The aim is to identify the biaxial strain in the (0001) plane for which Bi4Te3S3 (R3m) exhibits a volume per atom of 29.471 Å³ within 0.020 Å³. The calculations employ PBE+D3(BJ) as implemented in CP2K. The set of settings at which runs were possible comprises -0.5, 0, +0.5 and +1 % and no others.

At +1 %, the first result is 29.851 Å³.

The current value is too high. As stretching a crystal usually gives it more volume, the appropriate next setting is +0.5 %, for which the calculation returned 29.725 Å³.

A linear estimate from the last two runs gives about -0.51 %. The nearest setting that can be used is -0.5 %, yielding 29.468 Å³.

This falls within the tolerance, and the search is accordingly concluded.